Biaxial strain in the (100) plane as a control of the volume per atom in K3NbO8 (I-42m)

The aim is the biaxial strain in the (100) plane that brings the volume per atom of K3NbO8 (I-42m) to 15.82 Å³ within 0.04 Å³. The calculations use r2SCAN in VASP. Calculations are available only at 0, +1.2, +2.4 and +3.6 %.

A first run at 0 % returns 14.99 Å³. It is known that stretching a crystal usually gives it more volume. As the result was too low, the search moved to +2.4 % and obtained 15.54 Å³. A straight line through the last two runs reaches the target at about +3.6 %. The nearest available setting, +3.6 %, gives 15.82 Å³. The target of 15.82 Å³ is thus met within the tolerance, and the search stops here.